Calculations with PBEsol in GPAW 26.7.0 were run for RhRu (C2) to find the biaxial strain in the (010) plane giving a density of 12.680 g/cm³, within 0.020 g/cm³. Runs could be carried out only at -1, -0.5, 0, +0.5 and +1 %.

The first run, at 0 %, gave 12.590 g/cm³. So far the value had been too low. It is established that stretching a crystal usually lowers its density, so −0.5 % was chosen for the next run, and it gave 12.673 g/cm³. This was within the tolerance, and the search ended there.